# Crystals of three elements: identification of a crystal with a specified minimum optical phonon frequency

Among 15 crystals of three elements, a crystal with a minimum optical phonon frequency of 61.60 cm⁻¹, within 4.00 cm⁻¹, was sought. The minimum optical phonon frequency was calculated for one candidate at a time with PBEsol in VASP.

The table below lists the bulk modulus of each candidate as known from earlier calculations.

```
candidate     structure  bulk modulus (GPa)
CdPtPb     half-Heusler               87.55
AgInTe2            R-3m               62.20
BaHF       half-Heusler               45.60
NbRhIr2          P4/mmm              327.27
GaInN2              R3m              153.77
CsYS2              R-3m               45.78
NaSbO3           P4/mbm              148.76
CuAgCl2           P-4m2               46.91
TaMoN            P4/nmm              328.76
Al3CuRu2           Cmmm              188.19
KZnAs          P6_3/mmc               35.38
HfInCu2         Heusler              138.45
Cs3RbBr4          Im-3m               16.04
Al2GaBi3           Imm2               42.70
Li4IN              R-3m               36.87
```

For crystals of three elements, earlier results indicate that the minimum optical phonon frequency tends to be higher when the bulk modulus is higher. This was used to select the next candidate. The calculation for GaInN2, taken first, yields 102.84 cm⁻¹. This is above the target, so a crystal with a lower bulk modulus was chosen next: AgInTe2, whose bulk modulus is 62.20 GPa. It gives 59.77 cm⁻¹. This crystal is the one sought, and the search ends after two runs.